At which biaxial strain in the (001) plane does the volume per atom of Ti3Al2Cu (P2/m) come to 15.82 Å³, within 0.03 Å³? Calculations with MACE-MPA-0 in MACE answer this. Results are available for -1, 0, +1 and +2 %, and nowhere in between.

The first run, at 0 %, gives 15.60 Å³.

The value so far is too low. Since stretching a crystal usually gives it more volume, the next run uses +2 %, which gives 16.04 Å³.

A straight line through the last two runs reaches the target at about +1.0 %. The nearest available setting is +1 %, which gives 15.82 Å³.

Since this lies within the tolerance of the target, no further runs are needed.